Which of 10 crystals of space group P2_1/c had a minimum direct gap of 3.679 eV, within 0.100 eV? To find out, we calculated the minimum direct gap of one candidate at a time, using PBE in CP2K.

The following table shows the formation energy for each candidate, taken from earlier calculations.

| candidate | formation energy (eV/atom) |
|---|---|
| TaNO | -2.0209 |
| LuScAl2O6 | -3.0553 |
| ZrHfO4 | -3.4899 |
| Ge2O3 | -1.2601 |
| Sn2O3 | -1.2443 |
| WTeO6 | -1.2708 |
| RbPH2O4 | -1.8084 |
| Pb2O3 | -0.8630 |
| HfGeO4 | -2.4823 |
| HfTiO4 | -3.2906 |

Among crystals of space group P2_1/c, a higher formation energy had mostly gone together with a smaller minimum direct gap in earlier results. This pattern helped us decide which candidate to try.

As the first candidate we took HfGeO4. The result was 2.300 eV. The result was below the target. We therefore picked ZrHfO4, with a lower formation energy of -3.4899 eV/atom, and got 3.647 eV. With 3.647 eV, ZrHfO4 reached the target, so we stopped after two runs.